**Pressure of CdTe (zinc blende) as a function of biaxial strain in the plane normal to [001]**

At which biaxial strain in the plane normal to [001] does CdTe (zinc blende) have a pressure of −0.63 GPa, within 0.04 GPa? To be answered by PBEsol calculations in the unnamed plane-wave code. Runs are available only at -3, -2.5, -1.5, -1, -0.5, +0.5, +1, +1.5, +2.5 and +3 %.

Run 1, at −2.5 %: 0.72 GPa. Because stretching a crystal lowers the pressure in it, a value that is too high calls for a step toward −1.5 %. Run at −1.5 %: 0.42 GPa.

Continue further, to −1 %: 0.28 GPa. From a linear fit to the last two runs, target near +2.25 %. Closest setting +2.5 % gives −0.62 GPa. This is within the tolerance around the target of −0.63 GPa, so the search ends here after four runs.